The density of Ta2VN3 (P-6) as a function of biaxial strain in the (0001) plane: search for the target value

The biaxial strain in the (0001) plane at which the density of Ta2VN3 (P-6) reaches 11.581 g/cm³ within 0.020 g/cm³ is sought. It is determined by LAK calculations with VASP 6.6.1. The settings available for runs are limited to -2.25, -1.5, -0.75 and 0 %.

Starting at 0 %, the result is 11.446 g/cm³.

It is known that stretching a crystal usually lowers its density. With the current value too low, -0.75 % was therefore chosen next, and 11.586 g/cm³ was obtained. The target of 11.581 g/cm³ is thus met within the tolerance, and the search is concluded after two runs.